Search over pressure for a specified density of HfTi2GeO8 (P422)

The task is to find the pressure at which the density of HfTi2GeO8 (P422) reaches 6.79 g/cm³, to within 0.03 g/cm³. Calculations with PBE in VASP 6.6.1 are used to answer it. The settings that can be calculated are 0, 5, 10, 15 and 20 GPa. Values in between cannot be run.

A first calculation at 0 GPa yields 6.48 g/cm³. Because pressure raises the density, a value that is too low points towards 10 GPa. That setting is run next and yields 6.78 g/cm³. 10 GPa gives 6.78 g/cm³, which satisfies the target. In total, two runs were needed.